Finding the share of Al replaced by Ga that gives AlN (wurtzite) a set density

At which share of Al replaced by Ga does the density of AlN (wurtzite) reach 4.02 g/cm³, within 0.10 g/cm³? PBEsol calculations in VASP 6.6.1 answer this. The available settings are 0, 25, 50, 75 and 100 %, and no others.

Starting point: 50 %, giving 4.74 g/cm³.

The result is above the target, and the direction to move is not yet known. A run at 0 % gives 3.25 g/cm³.

A straight line through the last two results points to roughly 26 %. We take 25 %, the nearest setting available, and get 4.01 g/cm³.

The result is close enough to 4.02 g/cm³, and the search ends here.

Below are the runs described above, in order of execution.

| share replaced (%) | density (g/cm³) |
|---|---|
| 50 | 4.74 |
| 0 | 3.25 |
| 25 | 4.01 |